Which pressure gives YCuSO (Pmm2) a volume per atom of 14.32 Å³, within 0.10 Å³? Runs with PBEsol in ABINIT settle this. The runs are restricted to 0, 5, 10, 15 and 20 GPa, and no other settings are available.

Starting at 0 GPa, the calculation gives 16.61 Å³.

The value so far is too high. Since pressure lowers the volume per atom, the next setting to try is 5 GPa, which gives 15.84 Å³.

Linearly, the target would lie at about 14.9 GPa. The closest setting available is 15 GPa. It gives 14.70 Å³.

A straight line through the last two runs reaches the target at about 18.3 GPa. The nearest available setting is 20 GPa, which gives 14.27 Å³.

The result agrees with the target of 14.32 Å³ within the tolerance, so no further runs are needed.

For reference, all of the runs are set out below in the order in which they were made.

```
pressure (GPa)  volume per atom (Å³)
0                              16.61
5                              15.84
15                             14.70
20                             14.27
```